**Determination of the pressure that sets the basal-plane product of resistivity and mean free path of TiAl (P4/mmm)**

Question: at which pressure does the basal-plane product of resistivity and mean free path of TiAl (P4/mmm) reach 7.70 ×10⁻¹⁶ Ω m², within 0.03 ×10⁻¹⁶ Ω m²? Calculations with PBEsol in the unnamed code are used to answer it. The available settings are restricted to 0, 2, 4, 6 and 8 GPa.

A first calculation at 0 GPa gives 8.09 ×10⁻¹⁶ Ω m².

The first run used the outermost setting and gave a value that is too high. Only settings on one side remain, so the next run uses 4 GPa. It gives 7.80 ×10⁻¹⁶ Ω m².

Fitting a straight line to the last two results puts the target near 5.4 GPa. The run is made at 6 GPa, the nearest available setting, and gives 7.70 ×10⁻¹⁶ Ω m².

This is within the tolerance of the target, and the search stops after three runs.